A target lattice parameter c of 30.62 Å for Mg2ZnCdO4 (R3m), within 0.01 Å, is approached by varying the pressure, with each run computed using PBE in VASP. Runs could be performed at 0, 1.5, 3 and 4.5 GPa only.

At 0 GPa, a value of 30.90 Å is obtained.

3 GPa was tried next, because the value so far was too high and pressure usually shortens the lattice parameters. It gave 30.71 Å.

A linear estimate from the last two runs places the target near 4.4 GPa, so the closest available setting, 4.5 GPa, is used next and yields 30.63 Å.

With this value, the target of 30.62 Å is reached within the tolerance after three runs, and the search was stopped.